Question: at what share of Ti replaced by Zr is the transverse speed of sound of TiN (rock salt) equal to 5.538 km/s, within 0.070 km/s? Method: PBEsol calculations with Quantum ESPRESSO. Keep in mind that runs can be done at 0, 25, 50, 75 and 100 % and nowhere in between.

A first run at 100 % gives 4.680 km/s.

The first result, taken at an end of the range, was too low. That leaves settings on one side only, so we go on with 75 %, which yields 4.907 km/s.

A straight line through the last two runs reaches the target at about 6 %. The nearest available setting is 0 %, which gives 6.102 km/s.

Draw a straight line through the last two results: it hits the target near 35 %. The nearest setting we can use is 25 %, and it gives 5.556 km/s.

This meets the target within the tolerance, and the search ends.